Screening crystals that contain neodymium by net spin moment per atom

Here the question is which of 9 crystals that contain neodymium has a net spin moment per atom of 1.154 μB, within 0.030 μB. To answer it, I calculate the net spin moment per atom with r2SCAN in VASP, one crystal at a time. All structures come from an earlier relaxation with PBE. From earlier calculations I already know the density of states near the Fermi level of each candidate:

```
candidate                  DOS within 0.2 eV of the Fermi level (states/eV per atom)
Ba2NdIn (Heusler)                                                              2.007
LaNdCuO4 (I4mm)                                                                0.747
LaNdCrGa6 (F-43m)                                                              0.687
NdGaGe (P-6m2)                                                                 1.084
Sr2NdIn (Heusler)                                                              3.883
NdFeO3 (cubic perovskite)                                                      1.439
NdSiGe (Imma)                                                                  0.895
Ca2NdIn (Heusler)                                                              3.579
NdFeSi (P4/nmm)                                                                2.315
```

Among crystals that contain neodymium, a higher density of states near the Fermi level mostly goes with a larger net spin moment per atom, as earlier results show. This tells me which candidate to try. I start with NdFeSi, whose net spin moment per atom comes out as 1.713 μB. Since the value is too high, I choose a crystal with a lower density of states near the Fermi level, namely LaNdCrGa6 at 0.687 states/eV per atom. Its result is 0.634 μB. Fitting a straight line through the two latest results, I estimate a density of states near the Fermi level of about 1.472 states/eV per atom. No remaining crystal is closer than NdFeO3, with 1.439 states/eV per atom, which gives 1.468 μB. A linear estimate based on the last two results points to a density of states near the Fermi level of about 1.156 states/eV per atom. With 1.084 states/eV per atom, NdGaGe is the closest candidate left. It gives 1.167 μB. That matches the target of 1.154 μB, and I stop after four runs.